Screening carbon-doped crystals for a given substitution energy

The aim is to find, among 10 carbon-doped crystals, one with a substitution energy of 2.576 eV, to within 0.090 eV. Candidates are calculated one after another with PBE, using GPAW. From previous calculations, the changes in volume per atom of the candidates are:

\begin{tabular}{lrrr}
\hline
candidate & crystal structure & defect & change in volume (\%) \\
\hline
Si2GeN4 & R3m & C-doped, cell of 28 atoms & 1.0 \\
Ge5SnN8 & R-3m & C-doped, cell of 28 atoms & 0.9 \\
Ga4InAs5 & R3m & C-doped, cell of 30 atoms & -4.3 \\
SiGe5N8 & R-3m & C-doped, cell of 28 atoms & 1.0 \\
Si7Ge3 & Imm2 & C-doped, cell of 30 atoms & -4.6 \\
Si & diamond & C-doped, cell of 54 atoms & -2.2 \\
Si5Ge & P-3m1 & C-doped, cell of 36 atoms & -3.8 \\
Si5GeN8 & I-4 & C-doped, cell of 28 atoms & 1.2 \\
SiGe3 & P3m1 & C-doped, cell of 32 atoms & -3.0 \\
Li2Zn2AsP & R3m & C-doped, +1.2\% biaxial strain in the (0001) plane, cell of 24 atoms & -2.3 \\
\hline
\end{tabular}

In previous results for carbon-doped crystals, the substitution energy is mostly higher when the change in volume per atom is larger. That trend guides which candidate to try.

First calculated: C-doped Si5Ge, giving 1.116 eV.

The value falls short, so the next choice is C-doped Ge5SnN8, with a larger change in volume per atom of 0.9 %. It comes out at 2.545 eV.

The result is within the tolerance. This is the crystal we were searching for.